Calculations with PBEsol in Quantum ESPRESSO 7.5 are used to find the strain along [0001] under uniaxial stress for which ScAl2N3 (P3m1) attains a phonon-limited hole mobility at 300 K along the stress of 3.41 cm²/(V s), to within 0.20 cm²/(V s). For the mobility, the bands were fitted to HSE06 in VASP, and the electron–phonon couplings come from a GGA in Quantum ESPRESSO. The settings considered here are restricted to 0, +1, +2 and +3 %.

The search is begun at 0 %, where 21.46 cm²/(V s) is found.

Since the result at the outermost setting already exceeded the target, only settings on one side were left. The calculation was then repeated with +1 %, which gave 7.28 cm²/(V s).

Since the target was approached but not reached, the setting is moved further, to +3 %, resulting in 2.97 cm²/(V s).

The target is bracketed by +1 % and +3 %. At +2 %, which lies in between, 4.07 cm²/(V s) is obtained.

No setting was found that meets the target. The results for +2 % and +3 %, which are adjacent, enclose 3.41 cm²/(V s), yet both lie outside the tolerance. The nearest value, 2.97 cm²/(V s), is obtained with +3 %, and a straight line between the two results reaches the target at roughly +2.6 %.